Which biaxial strain in the (001) plane brings the density of TiWO4 (Cmmm) to 7.55 g/cm³ within 0.01 g/cm³? Runs with PBEsol in Quantum ESPRESSO answer this. The search is limited to -1.5, -0.75, 0, +0.75 and +1.5 %. Runs at other settings are not possible.

At 0 %, the first run gives 7.62 g/cm³.

The value so far is too high. Since stretching a crystal usually lowers its density, the next setting is +0.75 %. It gives 7.55 g/cm³.

This is within the tolerance, so the search ends.